**A screen of crystals that contain aluminium for a chosen band gap**

Which of 13 crystals that contain aluminium has a band gap of 1.592 eV, within 0.200 eV? We calculate the band gap with LDA in GPAW 26.7.0, one candidate at a time. The structures used here come from an earlier relaxation with PBEsol. Known in advance: the mean atomic mass of each candidate. Here it is:

```
candidate            mean atomic mass (u)
Al2S3 (Cc)                          30.03
BaHfAl6Ni4 (P6/mmm)                 59.37
Al2GaInO6 (R3)                      33.45
Al2Se3 (R3)                         58.18
CeAl2Ni (Cmcm)                      63.19
Al2GaIn3N6 (P3m1)                   46.02
AlGaIn2Sb4 (P3m1)                  101.67
MgAl2O4 (spinel)                    20.32
AlInO3 (R3c)                        37.96
AlTlO2 (Fd-3m)                      65.84
TaAlO4 (P2/c)                       45.32
LaLuAl2O6 (Imm2)                    46.38
AlGa4InN6 (Cm)                      42.06
```

Earlier results for crystals that contain aluminium give a useful rule. A higher mean atomic mass mostly comes with a smaller band gap. So the mean atomic mass guides the choice.

First candidate: Al2S3. Result: 2.697 eV. This is too high. So the next crystal should have a higher mean atomic mass. We take AlGa4InN6, with mean atomic mass 42.06 u. It gives 1.661 eV. This is the crystal we wanted. It took two runs.